Calculations with PBEsol in VASP were used to determine at which share of Fe replaced by Ru the Debye temperature of NbFeSb (half-Heusler) comes to 361.16 K, within 3.00 K. Runs are available at 0, 25, 50, 75 and 100 % and at no other settings, which means the setting in question can only be one of these.

The first run, at 0 %, gives 407.09 K.
The first run sat at one end of the available settings, and its value came out too high. That left settings on one side only, so the search moved to 50 %, which gave 373.00 K.
A linear estimate from the last two results places the target near 67 %. The closest setting available is 75 %, where the value is 360.32 K.
This lies within the tolerance, so the search ends here after three runs.